### Finding a crystal with a chosen surface energy among films with (10-10) faces

Our goal is a crystal with a surface energy of 1.59 J/m², within 0.07 J/m², chosen from 15 films with (10-10) faces. The calculations use MACE-MPA-0+D3(BJ) in MACE, and we run them for one candidate at a time.

For each candidate, the mean nearest-neighbour distance is already known from earlier calculations. The table that follows lists them.

```
candidate             crystal structure    film  mean nearest-neighbour distance (Å)
GeS2(10-10)                      P3_221  11.5 Å                                 2.23
MgS(10-10)                       P6_3mc  10.5 Å                                 2.37
CdTe(10-10)                    wurtzite   4.0 Å                                 2.79
CaMgO2(10-10)                      R-3m   3.7 Å                                 2.10
MgZn5O6(10-10)                     P31m   9.7 Å                                 1.95
Al3In3Sb2AsP3(10-10)               P31m  18.9 Å                                 2.49
InN(10-10)                     wurtzite  15.3 Å                                 2.14
CsICl2(10-10)                      R-3m   5.4 Å                                 2.81
ZnO(10-10)                     wurtzite   5.6 Å                                 1.90
AlInO3(10-10)                  P6_3/mmc   5.6 Å                                 1.90
MgZnO2(10-10)                      R-3m   5.2 Å                                 1.95
In6SbAs2P3(10-10)                  P31m   6.4 Å                                 2.57
GaSb(10-10)                    wurtzite   3.8 Å                                 2.65
SiO2(10-10)                      P3_121   5.7 Å                                 1.59
ScInO3(10-10)                  P6_3/mmc   9.0 Å                                 2.08
```

When we choose among the candidates, a pattern from earlier results helps. In films with (10-10) faces, those with a larger mean nearest-neighbour distance mostly have a lower surface energy. The first candidate is CaMgO2(10-10). Its surface energy comes out as 1.73 J/m². Since the value exceeds the target, the next candidate should have a larger mean nearest-neighbour distance. The calculation for GeS2(10-10), whose mean nearest-neighbour distance is 2.23 Å, gives 0.21 J/m². Since the value is too low, a crystal with a smaller mean nearest-neighbour distance is chosen next. This is InN(10-10), with 2.14 Å, and it gives 1.57 J/m². That is within the tolerance, which means we have found the crystal we wanted.